The aim is to find the biaxial strain in the (001) plane at which ZrTi2Pb3O9 (Pmm2) has a density of 7.42 g/cm³, to within 0.01 g/cm³. Calculations use PBE in Quantum ESPRESSO 7.5. Only the settings -0.8, 0, +0.8 and +1.6 % can be used.

We start at 0 %. The result is 7.32 g/cm³. The value is below the target. To find the direction, we run at -0.8 % and get 7.28 g/cm³.

From a straight line through the last two points, the target lies at about +2.00 %. The run at +1.6 % gives 7.42 g/cm³. This is within the tolerance, so the search ends.

Runs, in the order they were made:

```
strain (%)  density (g/cm³)
0                      7.32
-0.8                   7.28
1.6                    7.42
```